Search log for AlGa2In2As5 (R3m): which biaxial strain in the (0001) plane gives a mean nearest-neighbour distance of 2.5131 Å, with a tolerance of 0.0009 Å? Each point is a PET-MAD-S 1.6 calculation in UPET. Of all possible settings, only 0, +1, +2 and +3 % can be used in a run.

A first run is made at 0 % and gives 2.5010 Å. With the value too low and the fact that stretching a crystal usually moves its atoms apart, +1 % is the next setting to run. It yields 2.5067 Å.

The target should fall at about +2.1 %, going by a straight line through the last two runs. +2 % is the nearest available choice and gives 2.5128 Å. This meets the tolerance. Search finished.